One candidate at a time, PBE calculations in VASP are used to find which of 12 crystals of space group P6/mmm reaches a basal-plane Drude plasma energy of 3.1 eV, to within 0.3 eV. For reference, the volume per atom of each candidate, known from previous calculations, is tabulated here.

```
candidate  volume per atom (Å³)
BaAu2                     29.09
TaC2                       9.23
LuB2                      11.21
BaLi2                     37.64
TaB2                       9.24
HfC2                       9.65
AlP2                      15.83
YB2                       12.08
TaAl2                     16.33
Ti                        17.06
SrGa2                     26.32
TaGa2                     16.38
```

Previous results show that, for crystals of space group P6/mmm, the volumes per atom and basal-plane Drude plasma energies mostly move in opposite directions: a larger volume per atom goes with a lower basal-plane Drude plasma energy. The choice was made accordingly.

For TaAl2, taken first, the basal-plane Drude plasma energy is found to be 4.6 eV. Too high. Next is Ti, whose volume per atom is larger (17.06 Å³). Result: 2.9 eV. This result meets the target of 3.1 eV, so the crystal sought has been found, after two runs.